The question is at which biaxial strain in the (001) plane the in-plane stress of NbW2Mo3 (C2/m) reaches -4.118 GPa, within 0.600 GPa. We answer it with PET-MAD-S 1.6 calculations in UPET. Only -1.6, -0.8, +0.8 and +1.6 % are possible settings for a run here.

At -1.6 % the result is -5.785 GPa.

We are too low at the moment. We know that more stretching needs more tensile stress. That points to -0.8 %, which gives -2.819 GPa.

-1.6 % and -0.8 % are neighbouring settings, and the target of -4.118 GPa lies between their results. Neither result is within the tolerance, though. The closer one is -0.8 %, at -2.819 GPa. A straight line between the two results reaches -4.118 GPa at about -1.15 %.